### Finding a crystal with a given density of states at the Fermi level among crystals that contain niobium

Among 8 crystals that contain niobium, which one has a density of states at the Fermi level of 1.228 states/eV per atom, within 0.020 states/eV per atom? To answer this, we calculate the density of states at the Fermi level with PBEsol in VASP 6.6.1, one candidate after another. Each structure had first been relaxed with a different method, PBE. Below, the candidates appear with their known mean atomic mass.

```
candidate           mean atomic mass (u)
NbGe2 (Fddd)                       79.39
NbGe2 (I4/mmm)                     79.39
ScNbC2 (R-3m)                      40.47
BaCaNb2O6 (P4/mmm)                 45.92
NbVSi2 (Cmmm)                      50.00
Nb2NiWMo4 (P4/mmm)                101.52
Sr2NbPbO6 (P4/mmm)                 57.13
NbGe2 (Cmcm)                       79.39
```

Among crystals that contain niobium, a higher mean atomic mass mostly goes with a higher density of states at the Fermi level. We use this to guide the search.

The starting candidate is ScNbC2. The value obtained is 0.161 states/eV per atom.

The value is too low. A higher mean atomic mass is called for, so Nb2NiWMo4 comes next (101.52 u). The result is 1.231 states/eV per atom.

This crystal meets the requirement, and the search ends.